### Finding the pressure that gives GaInSb2 (P3m1) a chosen mean nearest-neighbour distance

This search uses PBE in GPAW 26.7.0 to find the pressure at which GaInSb2 (P3m1) reaches a mean nearest-neighbour distance of 2.698 Å within 0.002 Å. Only a fixed set of settings is available for the runs, namely 0, 0.5, 1 and 2 GPa.

Our first calculation is at 1 GPa. The result is 2.717 Å. The result so far is too high. Since pressure usually brings the atoms closer together, the next setting should lie on the side that corrects this, so we ran 2 GPa, which gave 2.699 Å. This result meets the target within the tolerance, so we stopped the search at this point.